**Searching crystals of space group R-3m for a target minimum direct gap**

Search over 11 crystals of space group R-3m for a minimum direct gap of 3.063 eV within 0.300 eV. Method: WC in Quantum ESPRESSO, one candidate per run. Before these calculations, the structures were relaxed using PBEsol.

Each candidate's mean atomic mass is known beforehand and given below.

| candidate | mean atomic mass (u) |
|---|---|
| NaHF2 | 15.5 |
| LiHF2 | 11.5 |
| BaPbCl6 | 69.7 |
| BaHgO2 | 92.5 |
| Sc4GaN5 | 32.0 |
| AgHF2 | 36.7 |
| RbLaS2 | 72.1 |
| SrZr2Nb2Pb2O12 | 55.9 |
| Mg3ZnO4 | 25.3 |
| BaPbF6 | 57.3 |
| GaIn4N5 | 59.9 |

Guide: for crystals of space group R-3m, earlier results show a smaller minimum direct gap mostly where the mean atomic mass is higher.

The first candidate is Sc4GaN5, with a minimum direct gap of 1.276 eV.

Below the target, so a lower mean atomic mass is needed: LiHF2, at 11.5 u, gives 8.390 eV.

The last two results, joined by a straight line, point to a mean atomic mass near 26.9 u. Mg3ZnO4, at 25.3 u, comes nearest and gives 3.288 eV.

This matches 3.063 eV within the tolerance, so this crystal is the one looked for.